**Looking through indium-doped crystals for the right substitution energy**

The question was which of 12 indium-doped crystals has a substitution energy of 0.280 eV, within 0.060 eV. I calculated the substitution energy one candidate at a time with PBE in GPAW. Here is the change in volume per atom for each candidate, taken from earlier calculations:

| candidate | crystal structure | defect | change in volume (%) |
|---|---|---|---|
| LiGeB4 | Pmmm | In-doped, cell of 24 atoms | 3.552 |
| Si2Ge3Sn | I-4m2 | In-doped, cell of 30 atoms | -0.028 |
| Si5Ge3C2 | R3m | In-doped, cell of 30 atoms | 1.324 |
| SiGe2Sn | P3m1 | In-doped, cell of 32 atoms | -0.379 |
| MnCr2S4 | spinel | In-doped, cell of 28 atoms | 1.855 |
| Si13Ge3 | Cm | In-doped, cell of 32 atoms | 1.817 |
| Zn6TeS5 | Cm | In-doped, cell of 24 atoms | 3.709 |
| BaSrAl8 | C2/m | In-doped, cell of 30 atoms | 1.315 |
| Ba2AgSi3 | Fddd | In-doped, cell of 24 atoms | 2.468 |
| Ga3SbAs2 | I-4m2 | In-doped, cell of 30 atoms | 1.317 |
| CoNiRuGe6 | P3m1 | In-doped, cell of 36 atoms | 0.602 |
| SiGe | Pm | In-doped, cell of 32 atoms | 1.706 |

Among indium-doped crystals, a larger change in volume per atom has mostly gone with a higher substitution energy in earlier results. That steered which candidate I picked next.

The first candidate was In-doped Ba2AgSi3, and its substitution energy came out as 0.594 eV. That is too high, so the next candidate needed a smaller change in volume per atom: In-doped MnCr2S4, with 1.855 %. It gave 0.515 eV. A straight line through the last two results puts the target at a change in volume per atom of about 0.032 %. Of the candidates left, In-doped Si2Ge3Sn comes nearest (-0.028 %), and it gave 0.413 eV. Too high, so I picked In-doped SiGe2Sn, whose change in volume per atom of -0.379 % is smaller. Its result was 0.247 eV. This one fits, and the search ended after four runs.